### Selecting from crystals that contain hafnium by volume per atom

One candidate at a time, the volume per atom is calculated with PBE in CP2K until one of 12 crystals that contain hafnium gives 12.486 Å³ within 0.400 Å³.

Known in advance for all candidates: the mean atomic mass.

| candidate | structure | mean atomic mass (u) |
|---|---|---|
| ZrHf3S8 | C2/m | 74 |
| ZrHf4N5 | R-3m | 88 |
| Hf2Si3Ge | C2 | 86 |
| Ca2HfGeO6 | P4/mmm | 43 |
| Hf2SiGeS2 | P-4m2 | 87 |
| BaCaZrHfO6 | Pmmm | 54 |
| K2HfF6 | C2/c | 41 |
| Hf3As2S3 | P-62m | 98 |
| HfCd2 | P6_3/mmc | 134 |
| HfSe2 | I-42d | 112 |
| Hf3TiSi2Ge2 | Fmmm | 98 |
| Zr3Hf2Se10 | C2/m | 95 |

Among crystals that contain hafnium, those with a higher mean atomic mass have mostly had a larger volume per atom in earlier results. The choice follows this trend.

Run 1: Hf3As2S3. Result 20.424 Å³. The result is too high. The next candidate is ZrHf3S8, with a lower mean atomic mass of 74 u. It gives 21.959 Å³. Against the rule of thumb, ZrHf3S8 lands further from the target. The mean atomic mass alone does not decide the result. Since the value is above the target, Ca2HfGeO6 follows, with its lower mean atomic mass of 43 u. It gives 12.408 Å³. Ca2HfGeO6 meets the target with 12.408 Å³, after three runs.